The goal is a density of 7.98 g/cm³ for TiMo (Cmmm), with a tolerance of 0.03 g/cm³. We vary the pressure and calculate each case with PBE in VASP. Not every setting can be computed. The runs are limited to 0, 4, 8, 12 and 16 GPa.

The search begins at 0 GPa, and this run gives 7.49 g/cm³. Here the result is too low. Since pressure raises the density, we can tell where to look rather than guess. The next run uses 4 GPa, and it yields 7.65 g/cm³.

Following the straight line through the last two runs leads to about 12.2 GPa. So the next run is at 12 GPa, which yields 7.96 g/cm³. This meets the target of 7.98 g/cm³ within the tolerance. The search took three runs.